## Progress on finding the pressure that gives Ga4TeSe3 (P3m1) the wanted lattice parameter c

At what pressure does the lattice parameter c of Ga4TeSe3 (P3m1) come to 31.51 Å, within 0.08 Å? To answer this, we ran calculations with PET-OMat-S+D3(BJ) in UPET 0.3.1 at a sequence of settings. The calculations could only be carried out at 0, 1, 2, 3 and 4 GPa, so the answer has to be read from these settings.

The first run, at 0 GPa, gave 32.05 Å. The value obtained so far was too high, and since pressure usually shortens the lattice parameters, the search moved to 2 GPa, which gave 31.06 Å. From a linear estimate based on the last two runs we expected the target at about 1.1 GPa, so we ran at 1 GPa, the closest setting available, and obtained 31.48 Å. This lies within the tolerance, so the search ended here after three runs.